# Finding the biaxial strain in the (0001) plane that gives GaInS2 (P-3m1) the wanted band gap

We searched for the biaxial strain in the (0001) plane that brings the band gap of GaInS2 (P-3m1) to 2.12 eV within 0.03 eV, calculating each setting with HSE06@PBE in GPAW 26.7.0. Each structure was first relaxed with PBE+D3(BJ), and these calculations started from the result. The available runs are restricted to -1.5, -0.75, 0, +0.75 and +1.5 %, and intermediate settings were not computed.

The search began at 0 %, where the value is 1.79 eV. The value is below the target, but a single run gives no direction, so we tried +0.75 % next and obtained 1.63 eV. A linear estimate from the last two runs points to about -1.55 %. We used -1.5 %, as near to this as possible, and found 2.13 eV. With this the target of 2.12 eV is met within the tolerance, and the search is complete.